Selection among crystals with the cubic perovskite structure by mean nearest-neighbour distance

Among 12 crystals with the cubic perovskite structure, one with a mean nearest-neighbour distance of 2.05 Å, within 0.01 Å, was searched for by calculating candidates one by one with LDA in GPAW 26.7.0.

Each candidate's mean atomic mass, known in advance, appears in the table below.

```
candidate  mean atomic mass (u)
CaFeH3                    19.79
AgWO3                     67.94
SrSnO3                    50.87
CaPdH3                    29.90
TiClF3                    28.06
SrGeO3                    41.65
BaSnO3                    60.81
NaMoO3                    33.39
BaGeO3                    51.59
CaGeO3                    32.14
LiPbF3                    54.23
HfPbO3                    86.74
```

The choice of the next candidate was based on earlier results for crystals with the cubic perovskite structure, in which a higher mean atomic mass mostly accompanies a larger mean nearest-neighbour distance.

For CaFeH3, the first candidate, the calculated mean nearest-neighbour distance is 1.85 Å. The result falls short of the target. Moving to a higher mean atomic mass, we calculated BaSnO3 (60.81 u) and obtained 2.21 Å. Assuming a linear relation between the last two points, the target corresponds to a mean atomic mass of roughly 42.58 u. Among the candidates left, SrGeO3 is closest at 41.65 u, and it yields 2.04 Å. The search among crystals stopped here, with the sought crystal identified after three runs.